## Finding the biaxial strain in the (100) plane that gives AlTlSe2 (I4/mcm) the wanted mean nearest-neighbour distance

Using UPET with PET-MAD-S 1.6, I searched for the biaxial strain in the (100) plane at which the mean nearest-neighbour distance of AlTlSe2 (I4/mcm) comes to 2.6393 Å, within 0.0010 Å. For this check, the available settings are 0, +0.75, +1.5 and +2.25 %, so the answer has to come from one of those.

Starting point 0 %, result 2.6103 Å. Stretching a crystal usually moves its atoms apart. Given that the value is too low, +1.5 % is the sensible next setting, and it gives 2.6292 Å. A linear estimate gives about +2.30 %. The closest available setting is +2.25 %, with 2.6387 Å. Close enough to the target of 2.6393 Å. Done after three runs.

A summary of each run follows, listed in the order it was done.

| strain (%) | mean nearest-neighbour distance (Å) |
|---|---|
| 0 | 2.6103 |
| 1.5 | 2.6292 |
| 2.25 | 2.6387 |